Question: at what pressure is the volume per atom of Ca4SbBr2N (I-4m2) equal to 25.90 Å³, within 0.10 Å³? Method: PBEsol calculations with GPAW. Keep in mind that runs can be done at 0, 1, 2, 3 and 4 GPa and nowhere in between.

A first run at 1 GPa gives 25.32 Å³.
The value is too low. Since pressure lowers the volume per atom, the next setting to try is 0 GPa, which gives 25.94 Å³.
This is within the tolerance, so the search stops here.